Among 13 crystals of space group P3m1, a crystal with a minimum direct gap of 4.813 eV, within 0.100 eV, was sought. The minimum direct gap was calculated for one candidate at a time with GLLB-SC in GPAW. The structures used in these calculations had previously been relaxed with LDA.

Each candidate is listed below with its mean atomic mass, which was available before the search.

```
candidate  mean atomic mass (u)
Zn2CdS3                    56.6
Cd5HgTe6                  127.4
MgZnO2                     30.4
ZnCdSeS                    72.2
Zn2CdSe3                   80.0
ZnPbTeSe                  119.8
In2AsP                     83.9
Al2GaP3                    36.1
MgPbSe2                    97.4
MgPbTeSe                  109.5
Zn2CdTe3                  104.3
In3AsP2                    80.2
GaAlN2                     31.2
```

For crystals of space group P3m1, earlier results indicate that the minimum direct gap tends to be smaller when the mean atomic mass is higher. This was used to select the next candidate.

The first candidate is ZnPbTeSe, with a minimum direct gap of 1.647 eV.

This is below the target, so a crystal with a lower mean atomic mass was chosen next: GaAlN2, whose mean atomic mass is 31.2 u. It gives 4.782 eV.

This crystal is the one sought, and the search ends after two runs.